BeCdSi2P4 (I-4) and pressure: a step-by-step search for a wanted density

The task is to find the pressure at which BeCdSi2P4 (I-4) has a density of 3.252 g/cm³, give or take 0.030 g/cm³. We use PBE in Quantum ESPRESSO 7.5 and try one setting after another. Only 0, 4, 8, 12 and 16 GPa are available as settings for the runs, and any answer must be chosen from among them.

The first run is made at 12 GPa and gives a value of 3.661 g/cm³. With a value that is too high, we can use what physics tells us to pick the next setting. In this case pressure raises the density, which points toward 4 GPa, and that setting gives 3.413 g/cm³. Using a straight line through the last two points, we estimate that the target lies at about -1.2 GPa. The run at 0 GPa, the nearest available setting, yields 3.266 g/cm³. This is close enough to 3.252 g/cm³ to count as a match, so no further runs are needed. In total we made three runs.

All the runs from this walk-through are gathered in the next table, listed from first to last.

| pressure (GPa) | density (g/cm³) |
|---|---|
| 12 | 3.661 |
| 4 | 3.413 |
| 0 | 3.266 |